Finding a wanted bulk modulus among crystals that contain arsenic

We search 14 crystals that contain arsenic for one with a bulk modulus of 114 GPa, within 4 GPa. Each candidate is calculated in turn with PBE in VASP.

Earlier calculations give the mean nearest-neighbour distance for every candidate, as listed here.

| candidate | structure | mean nearest-neighbour distance (Å) |
|---|---|---|
| NiAs2 | Pa-3 | 2.406 |
| HfAs | rock salt | 2.710 |
| Al2AsP | P2_13 | 2.384 |
| InBSbAs | R3m | 2.323 |
| Sr2TlAsI2 | P-6m2 | 3.345 |
| Al5AsP4 | R3m | 2.391 |
| TiTl2As2S6 | P-3 | 2.472 |
| Al4As3P | P3m1 | 2.442 |
| HgSbAsO6 | P312 | 1.956 |
| AlIn3Sb3As | R3m | 2.678 |
| Al3Sb2As | P-4m2 | 2.607 |
| AlIn4As5 | R3m | 2.614 |
| Ga4Sb2AsP | P-4m2 | 2.531 |
| AlIn3SbAsP2 | Pmm2 | 2.554 |

Earlier work on crystals that contain arsenic shows that their bulk moduli mostly fall as their mean nearest-neighbour distances grow, so the mean nearest-neighbour distance of a candidate is a fair guide to its bulk modulus.

For Al3Sb2As, the first candidate, the bulk modulus is 54 GPa. We need a higher value, so we choose HgSbAsO6 with its smaller mean nearest-neighbour distance of 1.956 Å. It gives 111 GPa. This is the crystal we were after, which ends the search after two runs.